**Screening crystals that contain sulfur for a chosen minimum direct gap**

The target is a minimum direct gap of 3.9 eV, within 0.1 eV, among 12 crystals that contain sulfur. Each candidate is calculated separately with HSE06@PBE in GPAW 26.7.0. The structures were relaxed beforehand with r2SCAN. The mean atomic mass of each candidate is already known:

```
candidate   structure  mean atomic mass (u)
Sn2SO5           C2/m                    44
Al2Hg3S6           R3                    77
BaCdSO           Cmcm                    74
KInS2            R-3m                    55
RbInS2         I4/mcm                    66
TaNbS5           Pmm2                    62
Pb2SeS         P4/nmm                   131
TaTl3S4         I-43m                   115
Cd4SeS3          P3m1                    78
Tl2SnAs2S6        P-3                    79
KYS2             R-3m                    48
Cd3Te2S            Cm                   104
```

Among crystals that contain sulfur, a higher mean atomic mass mostly goes with lower values of minimum direct gap, according to earlier results. The search uses this.

The search starts with TaTl3S4: 3.3 eV. Too low. Moving to a lower mean atomic mass, the next candidate is Cd3Te2S (104 u), which yields 1.0 eV. The result for Cd3Te2S moved away from the target, against the rule of thumb, so the mean atomic mass is not all that counts. The search goes on. Since the value is too low, the next candidate should have a lower mean atomic mass. I take Sn2SO5 (44 u), which yields 3.9 eV. This crystal is the one looked for, found after three runs.